It is asked at which pressure the elastic constant C44 of SiC (zinc blende) reaches 247.0 GPa, within 0.7 GPa. The question is answered by calculations with PBEsol in VASP. The settings open to calculation are restricted to 0, 2, 4 and 8 GPa.

A first calculation is made at 0 GPa, giving 243.8 GPa.

The first run was made at the outermost setting available, and the value it gave lies below the target. Only settings on one side therefore remain, and the next run is made at 2 GPa, which gives 247.4 GPa.

This value lies within the tolerance of the target, so the search is concluded after two runs.